Among 9 crystals of space group R3m that contain phosphorus, the search looks for one whose band gap comes to 0.72 eV, give or take 0.03 eV, calculating candidates one by one with PBE+D3(BJ) in CP2K. Earlier calculations already provide the volume per atom of each candidate, listed in the table below.

| candidate | volume per atom (Å³) |
|---|---|
| Ga5Sb3AsP | 26.1 |
| AlGaIn2P4 | 23.0 |
| Al4AsP3 | 20.9 |
| Ga2AsP | 21.6 |
| Ga3Sb2As4P | 26.4 |
| AlGa2In2P5 | 22.5 |
| AlInAsP | 24.2 |
| CdSnAsP | 27.3 |
| Ga2PN | 15.8 |

Past results for crystals of space group R3m that contain phosphorus suggest that a larger volume per atom mostly comes with a smaller band gap. The search leans on that tendency when picking candidates. For Ga2AsP, the first crystal tried, the result is 0.87 eV. That is too high, so the next candidate should have a larger volume per atom: AlGa2In2P5, with 22.5 Å³. It gives 0.85 eV. The value lies above the target. A larger volume per atom is needed, and AlGaIn2P4, with 23.0 Å³, gives 0.83 eV. Being too high, the result points towards a larger volume per atom, so AlInAsP is tried next. Its volume per atom is 24.2 Å³, and it yields 0.70 eV. With that, the target of 0.72 eV is met within the tolerance, and the search has found its crystal after four runs.